We look for the share of Zn replaced by Mg that brings the volume per atom of ZnTe (zinc blende) to 29.5 Å³, with a tolerance of 0.3 Å³, using PBEsol calculations in Quantum ESPRESSO. The set of available settings is limited to 0, 25, 50, 75 and 100 %.

At 50 %, the first calculation gives 30.5 Å³.

That value is too high, but a single run does not show in which direction to move. A second run at 100 % gives 33.3 Å³.

A linear estimate from the last two runs puts the target at about 32 %. The nearest setting we can use is 25 %, giving 29.3 Å³.

This result is close enough to the target, so no further runs are needed.